The biaxial strain in the (001) plane needed for a target in-plane stress in NiRuGe2 (P2_1/m)

Goal: find the biaxial strain in the (001) plane that brings the in-plane stress of NiRuGe2 (P2_1/m) to -2.9 GPa, give or take 0.6 GPa. Method: PET-MAD-S 1.6, code: UPET. Only -2.4, -1.2, +1.2 and +2.4 % are available as settings for a run.

Starting point: -2.4 %, which gives -6.0 GPa.

The current result is too low. It helps to recall that more stretching needs more tensile stress. Following that, we moved to -1.2 %, with a result of -2.9 GPa. This is close enough to the target of -2.9 GPa, and the search stops after two runs.